**Ni2Pd4Ge3 (Amm2): setting the lattice parameter a with the share of Pd replaced by Li**

Using r2SCAN in VASP 6.6.1, we look for the share of Pd replaced by Li that brings the lattice parameter a of Ni2Pd4Ge3 (Amm2) to 3.425 Å, with a tolerance of 0.010 Å. The available settings are limited to 0, 6.25, 12.5 and 25 %.

Starting at 25 %, the result is 3.262 Å.

The value from the first run, made at one end of the range of settings, is too low. The remaining candidates all lie on one side of it. Taking 12.5 % next, we get 3.423 Å. This lies within the tolerance around the target of 3.425 Å, and the search stops after two runs.